The aim is to find the pressure at which the lattice parameter c of KNO3 (R3m) equals 7.2501 Å to within 0.0800 Å. Calculations were performed with PET-MAD-S 1.6+D3(BJ) in UPET. The computed settings are restricted to 0, 4, 8 and 16 GPa.

The search starts at 0 GPa, with a result of 8.4141 Å. The value obtained so far is too high, and pressure usually shortens the lattice parameters. The search therefore moved to 8 GPa, where the result is 7.2059 Å. 8 GPa yields 7.2059 Å and thus satisfies the target of 7.2501 Å. The search comprised two runs.